### A crystal with a set Debye temperature, sought among crystals with the cubic perovskite structure

Which of 9 crystals with the cubic perovskite structure has a Debye temperature of 329.72 K, to within 9.00 K? To answer this, the Debye temperature is calculated for one candidate at a time, with PBEsol in VASP. The following table shows the mean nearest-neighbour distance of the candidates, as found in earlier calculations.

| candidate | mean nearest-neighbour distance (Å) |
|---|---|
| SrNbO3 | 2.176 |
| TaAgO3 | 2.141 |
| MgSnO3 | 2.160 |
| SrSnO3 | 2.200 |
| HfPbO3 | 2.224 |
| LaCuO3 | 2.069 |
| CaSnO3 | 2.178 |
| CsMnF3 | 2.322 |
| KTaSe3 | 2.734 |

Since earlier results for crystals with the cubic perovskite structure show the Debye temperature mostly to be lower when the mean nearest-neighbour distance is larger, the candidates are chosen with this in mind.

The first candidate is SrSnO3, whose Debye temperature comes out as 538.66 K. That is too high, so the next candidate is a crystal with a larger mean nearest-neighbour distance: KTaSe3, whose mean nearest-neighbour distance is 2.734 Å. It gives 272.61 K. The result is below the target. We therefore move to a smaller mean nearest-neighbour distance and take CsMnF3 (2.322 Å), which gives 327.99 K. This crystal meets the requirement, and the search is complete.